This search looks for the biaxial strain in the (0001) plane giving CdZnS2 (P3m1) a maximum zone-centre phonon frequency without LO shift of 321.45 cm⁻¹, with a tolerance of 0.50 cm⁻¹. Each run is a PBEsol calculation in VASP. The set-up allows -1, 0, +1 and +2 % only, so any answer has to come from one of these.

A first calculation at 0 % comes out at 325.22 cm⁻¹. Too high so far. A second run at -1 % is needed to see which way to move. Result: 329.20 cm⁻¹.

Drawing a straight line through the last two points puts the target near +0.9 %. We run the nearest available setting, +1 %, and get 321.63 cm⁻¹. Inside the tolerance, so no further runs are needed. Three runs in all.

All runs so far, in the order they were made:

<table>
<tr><th>strain (%)</th><th>max. phonon at Γ, no LO shift (cm⁻¹)</th></tr>
<tr><td>0</td><td>325.22</td></tr>
<tr><td>-1</td><td>329.20</td></tr>
<tr><td>1</td><td>321.63</td></tr>
</table>